Comparing crystals of space group P-3m1 against a target formation energy

The aim is to find, among 13 crystals of space group P-3m1, a crystal with a formation energy of -1.301 eV/atom within 0.050 eV/atom. Candidates are calculated one after another with r2SCAN in the unnamed code. Earlier calculations give the mean nearest-neighbour distance for every candidate, as shown in the table.

```
candidate  mean nearest-neighbour distance (Å)
TiMoC2                                  2.2024
Hg2PbSe2S                               2.8683
CaGe2Sn2                                2.8431
In3Au2                                  2.8115
Co2PdSi6                                2.2858
In3Cu2                                  2.7169
SrSi2Sn2                                2.7979
Ga3Pt2                                  2.5230
In3Ag2                                  2.8811
TiMo2N3                                 2.1453
HfAu2PbO4                               2.0684
Al3Ni2Rh                                2.5050
ScInW2O8                                1.8928
```

The choice here is guided by earlier results for crystals of space group P-3m1: a larger mean nearest-neighbour distance mostly comes with a higher formation energy.

We start with In3Au2, which gives -0.225 eV/atom. Too high. A smaller mean nearest-neighbour distance should help, so TiMoC2 (2.2024 Å) comes next and yields -0.297 eV/atom. To bring the value down, the search moves to a smaller mean nearest-neighbour distance. With 1.8928 Å, ScInW2O8 is chosen, and it gives -2.460 eV/atom. Next comes HfAu2PbO4, whose mean nearest-neighbour distance of 2.0684 Å is closest to the linear estimate of 2.0587 Å. Its result is -1.334 eV/atom. That matches the target of -1.301 eV/atom, so this is the crystal that was sought.